The question is which strain along [010] under uniaxial stress gives Hf3NbO8 (P2/m) a volume per atom of 12.70 Å³, with a tolerance of 0.01 Å³. Runs with MACE-MPA-0 in MACE 0.3.16 settle it. Our calculations admit no settings other than 0, +1, +2 and +3 %.

We begin at 0 % and obtain 12.67 Å³. The value so far is too low. Since stretching a crystal usually gives it more volume, the next run moves to +1 %, which gives 12.70 Å³. With this value inside the tolerance, the search stops. It takes two runs in all.